It was to be determined which of 13 crystals that contain germanium has a formation energy of -2.2672 eV/atom within 0.1000 eV/atom. Candidates were calculated one after the other using GPAW at the LDA level. Values of volume per atom from earlier calculations are collected below for all candidates.

| candidate | volume per atom (Å³) |
|---|---|
| SiGe (zinc blende) | 20.946 |
| Ge3C (P-3m1) | 17.974 |
| Mo2Si3Ge (Aem2) | 13.445 |
| Si4GeSn5 (Imm2) | 26.390 |
| CoGe (P2_13) | 11.637 |
| Li2GeO3 (Cmc2_1) | 10.396 |
| Ge5C3 (P-43m) | 14.065 |
| SiGeO4 (I4_1md) | 8.495 |
| Ti6Si2Ge (P-62m) | 15.089 |
| Ti2GeSnC2 (P3m1) | 15.889 |
| Mo6Si2Ge (P-62m) | 14.310 |
| Ge3P4 (P-43m) | 19.340 |
| SiGeSn2 (R3m) | 26.993 |

In earlier results for crystals that contain germanium, candidates with a larger volume per atom mostly showed a higher formation energy as well. The search is directed accordingly.

1. A first calculation for Mo2Si3Ge gave -0.4791 eV/atom.
2. Since the last result was too high, a candidate with a smaller volume per atom was taken. For SiGeO4 (8.495 Å³), -2.5282 eV/atom was obtained.
3. A linear estimate from the last two results indicated a volume per atom of about 9.125 Å³. The nearest remaining candidate, Li2GeO3 (10.396 Å³), yielded -2.1992 eV/atom.

This crystal is therefore the one that was sought, and the search is ended.